PET-MAD-S 1.6 calculations in UPET are used to find, among 10 crystals that contain tantalum, one with a bulk modulus of 89.7 GPa. A result within 7.0 GPa counts as a match. Candidates are calculated one by one. Below is the formation energy for every candidate. These values were calculated earlier.

```
candidate	structure	formation energy (eV/atom)
HfTaNbN3	I4mm	-1.41
TaNbN	P4/nmm	-0.86
TaNb2CN2	C2	-1.10
TaMo3N4	P2/m	-0.68
TaNbRu6	P4/mmm	-0.17
Li2TaNbN2Cl2	P3m1	-1.03
TaWSi3Ge	Cm	-0.24
TaSi3Ge3C	Cm	0.36
TaNb2W	Heusler	-0.02
TaW3Si8	C2/m	-0.33
```

For crystals that contain tantalum, the bulk modulus mostly falls as the formation energy rises. Earlier results show this. The choice of the next candidate follows it. The search starts with TaWSi3Ge. The result is 168.8 GPa. Above the target. The search turns to TaSi3Ge3C, whose formation energy is 0.36 eV/atom, a higher value. Its result is 94.5 GPa. The search ends with this crystal, after two runs. Its result is within the tolerance.